Which of 10 crystals with the rock-salt structure has a minimum direct gap of 3.338 eV, within 0.300 eV? The minimum direct gap is calculated for one candidate at a time with TASK in GPAW. All structures used here were relaxed beforehand with PBEsol.

Each candidate's mean atomic mass is available beforehand and is shown below.

| candidate | mean atomic mass (u) |
|---|---|
| SrS | 59.84 |
| SrTe | 107.61 |
| KF | 29.05 |
| PbTe | 167.40 |
| BeSe | 43.99 |
| RbF | 52.23 |
| CaTe | 83.84 |
| MgS | 28.18 |
| CaSe | 59.52 |
| PbS | 119.63 |

In crystals with the rock-salt structure, as earlier results show, those with a higher mean atomic mass mostly have a smaller minimum direct gap. The search is directed accordingly. We start with SrS, which gives 4.407 eV. With the result above the target, we continue with CaTe, whose mean atomic mass is higher at 83.84 u. It gives 3.818 eV. The last two results define a straight line that reaches the target at a mean atomic mass of about 103.40 u. The nearest candidate still available is SrTe, with 107.61 u, and its result is 3.805 eV. The value exceeds the target, so we turn to a higher mean atomic mass and calculate PbS (119.63 u), which yields 1.260 eV. The search ends here without a match for the target of 3.338 eV. The results obtained so far, read alongside the guiding rule, indicate that the wanted crystal should have a mean atomic mass between 107.61 u and 119.63 u. No candidate that remains untried has a mean atomic mass in this interval. Of the crystals computed, SrTe came closest, with a value of 3.805 eV.